### Searching among crystals that contain carbon for a prescribed degree of spin polarisation near the Fermi level

Which of 8 crystals that contain carbon has a degree of spin polarisation near the Fermi level of 100.44 %, within 2.00 %? Calculations with SCAN in VASP 6.6.1 answer this, one candidate at a time. The geometries on which these values rest were obtained earlier by relaxation with PBE. The candidates are listed below together with their mean atomic mass, which is known already.

| candidate | structure | mean atomic mass (u) |
|---|---|---|
| LiVC2O6 | R32 | 17.79 |
| ZnCo3C | Pm-3m | 50.84 |
| LiMnC2O6 | R32 | 18.19 |
| Fe4C | Pm-3m | 47.08 |
| HfCrCN | R3m | 64.13 |
| Nb2VCN2 | P-3m1 | 46.13 |
| NbVC2 | P-6m2 | 41.97 |
| TiCrC2 | P4/mmm | 30.97 |

Earlier results for crystals that contain carbon show that those with a higher mean atomic mass mostly have a lower degree of spin polarisation near the Fermi level. This guides the choice among the candidates. The search starts with NbVC2, and the result is 13.07 %. This is too low, so a crystal with a lower mean atomic mass comes next: LiVC2O6, whose mean atomic mass is 17.79 u. It gives 100.00 %. This is the crystal that was sought, and the search ends here.